## Target formation energy in crystals that contain selenium

This search looks for a formation energy of -1.06 eV/atom, within 0.04 eV/atom, among 11 crystals that contain selenium. Each candidate is calculated in turn, using r2SCAN in VASP.

For all candidates, the mean atomic mass is known in advance:

\begin{tabular}{lrr}
\hline
candidate & structure & mean atomic mass (u) \\
\hline
RbLiSe & half-Heusler & 57 \\
Mg4ZnHgSe2S4 & Cm & 54 \\
CdSe & NiAs type & 96 \\
CuSbTeSe & R3m & 98 \\
Ag2HgSiTe3Se & Cm & 113 \\
Mg3PtTe2Se2 & Pmmm & 85 \\
GaAuSe2 & P-3m1 & 106 \\
ZrHfSe2S2 & C2 & 82 \\
Zn4CdSe3S2 & R3m & 67 \\
Cu2HgSnSe3S & Cm & 89 \\
MgZnSe2 & I-42d & 62 \\
\hline
\end{tabular}

Earlier results for crystals that contain selenium show that those with a higher mean atomic mass mostly have a higher formation energy. This guides the choice.

We start with Cu2HgSnSe3S. It gives -0.35 eV/atom. This is too high. So a crystal with a lower mean atomic mass is next: RbLiSe, with 57 u. It gives -1.04 eV/atom. This is the crystal the search looked for.